At what biaxial strain in the (001) plane does the band gap of Pb2SeS (C2/m) reach 0.468 eV, to within 0.010 eV? We answer this with calculations using r2SCAN in VASP. We can carry out runs at 0, +1, +2 and +3 % and at no other settings.

The first run, at 0 %, gives 0.694 eV.

An extreme setting was used first, and it produced a value above what we want. The search can only go one way from there. The next run, with +1 %, gives 0.622 eV.

A linear estimate from the last two runs puts the target near +3.1 %. The nearest setting we can use is +3 %, and it gives 0.463 eV.

This result lies within the tolerance, which completes the search.

The following table summarizes each run described so far, keeping the order in which they were made.

| strain (%) | band gap (eV) |
|---|---|
| 0 | 0.694 |
| 1 | 0.622 |
| 3 | 0.463 |